At what thickness of a film with (010) faces does AgAuPt2 (C2/m) reach a density of states near the Fermi level of 1.295 states/eV per atom, to within 0.020 states/eV per atom? To find out, we run PBEsol calculations in GPAW 26.7.0 at several settings. You can choose from 4.2, 5.6, 7 and 8.4 Å. Other settings cannot be run.

At 8.4 Å, the first calculation comes out at 0.803 states/eV per atom. With the first run at the end of the range already too low, every remaining candidate lies on one side. The workflow picks 7 Å and obtains 0.808 states/eV per atom.

That moved in the right direction, though not far enough. The next run is at 5.6 Å, further on, and gives 0.856 states/eV per atom. We keep going the same way, now to 4.2 Å, since the last step did not reach the target. The result is 1.301 states/eV per atom. This is within the tolerance of the target, so the search stops here.